Adjusting the pressure to reach a set band gap in MgZn5S6 (Cm)

To establish the pressure that gives MgZn5S6 (Cm) a band gap of 3.76 eV (tolerance 0.03 eV), a series of GLLB-SC calculations was performed with GPAW. Structural relaxation had been performed separately, using PBE, before the properties were calculated. Runs are available at 0, 2, 4, 6 and 8 GPa and at no other settings.

At 2 GPa, the initial run gave a value of 3.92 eV. The value is too high, and one point alone does not indicate the direction of the trend. A second run at 0 GPa gave 3.77 eV. With this value inside the tolerance, the search was concluded.